**Finding the share of Ga replaced by Cd that gives Ga2SbP (R3m) a chosen lattice parameter c**

We want the lattice parameter c of Ga2SbP (R3m) to come to 20.41 Å, within 0.06 Å, and ask which share of Ga replaced by Cd achieves this. The answer comes from PET-OMAD-S calculations in UPET 0.3.1. We can carry out runs at 0, 7.14, 12.5 and 25 % and at no other settings.

Our first calculation is made at 12.5 %. It gives 20.68 Å. Too high, then. One point says nothing about direction, so we add a run at 0 % and obtain 20.11 Å. By a straight-line estimate from the two latest runs, we need about 6.6 %. The closest setting is 7.14 %, which gives 20.39 Å. The search is finished, since this value is close enough to 20.41 Å. It took three runs.